### Dependence of the lattice parameter c of Cs2Ge2Br3Cl3 (Cm) on pressure

We determine the pressure at which the lattice parameter c of Cs2Ge2Br3Cl3 (Cm) reaches 10.91 Å, within 0.02 Å, using PBEsol calculations in Quantum ESPRESSO. Calculations are available only at 0, 0.5, 1 and 2 GPa.

We begin at 1 GPa, which gives 10.68 Å. It is known that pressure usually shortens the lattice parameters. As the result was too low, the search moved to 0.5 GPa and obtained 10.78 Å. From the last two runs, a linear estimate puts the target at about −0.15 GPa. The closest available setting is 0 GPa, which gives 10.90 Å. This result lies within the tolerance, which ends the search after three runs.